At which biaxial strain in the (001) plane does the mean nearest-neighbour distance of Ni3PtSi4 (Pm) reach 2.304 Å, within 0.001 Å? This is answered with r2SCAN calculations in VASP. Only the following settings can be run: -0.75, 0, +0.75 and +1.5 %.

Starting at 0 %, the value comes out as 2.301 Å. So far the result is too low. From physics we know that stretching a crystal usually moves its atoms apart. Following that, the next run is at +0.75 %, which gives 2.304 Å. Since this lies within the tolerance, the setting is accepted and the search ends.